Which of these 14 crystals that contain scandium has a net spin moment per atom of 0.953 μB, within 0.020 μB? We find out by running PBEsol in the unnamed code on one candidate at a time. Earlier calculations tell us the density of states near the Fermi level of all the candidates. Let us write them down.

| candidate | structure | DOS within 0.2 eV of the Fermi level (states/eV per atom) |
|---|---|---|
| ScMnBC | P4mm | 0.7 |
| ScMnCo | Imma | 0.9 |
| Sr2ScRuO6 | Fm-3m | 0.3 |
| ScVSn2 | Pmn2_1 | 0.7 |
| La2ScFeO6 | P4/mmm | 0.4 |
| ScTiO3 | R-3c | 0.4 |
| Ba2ScRuO6 | Fm-3m | 0.3 |
| ScCo2 | cubic Laves | 1.3 |
| ScTiAl2O6 | R3 | 0.5 |
| ErSc | WC type | 4.9 |
| ScCrH2 | Pmmm | 0.4 |
| Ca2ScRuO6 | Fm-3m | 0.3 |
| ScFeBC | P4mm | 0.6 |
| Sc2AlFeO6 | Fm-3m | 0.3 |

Here the density of states near the Fermi level helps us. For crystals that contain scandium, earlier results show that a higher density of states near the Fermi level mostly means a larger net spin moment per atom, so we pick candidates accordingly.

We begin with ScTiO3 and get 0.194 μB.

That is too low, so we pick a crystal with a higher density of states near the Fermi level: ErSc, at 4.9 states/eV per atom, which gives 0.940 μB.

That matches what we want, so this crystal is our answer.